### Dependence of the density of WMoN2 (P3m1) on biaxial strain in the (0001) plane

The aim was to find the biaxial strain in the (0001) plane for which the density of WMoN2 (P3m1) equals 13.10 g/cm³ within 0.03 g/cm³. All runs used PET-OMat-S in UPET 0.3.1. Calculations are available only at the following settings: -3, -2, -1 and 0 %.

The search started at −1 % with a result of 12.72 g/cm³. It is known that stretching a crystal usually lowers its density. As the value so far was too low, the search moved to −3 %, where the result was 13.09 g/cm³. With the target of 13.10 g/cm³ reproduced within the tolerance, the search is complete.